The density of crystals of space group P4/mmm: a search for a target value

Our question: which of 11 crystals of space group P4/mmm has a density of 17.593 g/cm³, within 0.600 g/cm³? We calculate the density for one candidate at a time, with LDA in SIESTA 5.4.2.

Below is the known mean atomic mass of each candidate.

| candidate | mean atomic mass (u) |
|---|---|
| Co2NiRuSi8 | 42 |
| TaCo2Ir | 123 |
| TaW | 182 |
| TiAl | 37 |
| Ta2CuW | 152 |
| Pt3Ru | 172 |
| BaAlS2F | 49 |
| CaCuS2 | 42 |
| NiPt | 127 |
| RbNaPb2F6 | 64 |
| HfTaSi2 | 104 |

We can use a trend seen in crystals of space group P4/mmm. Those with a higher mean atomic mass mostly have a higher density.

Our first calculation is for HfTaSi2. It gives 10.100 g/cm³. With the result below the target, the search moved to Pt3Ru, whose mean atomic mass is higher at 172 u, and obtained 19.899 g/cm³. From a straight line through the last two results, we expect the target near a mean atomic mass of 156 u. Among those left, Ta2CuW is nearest, with 152 u. There we get 16.660 g/cm³. The search is over, and it found no match. Keep in mind what the rule told us. The wanted mean atomic mass lies between 152 u and 172 u. Every untried candidate falls outside this range. For reference, Ta2CuW gave the closest result, 16.660 g/cm³.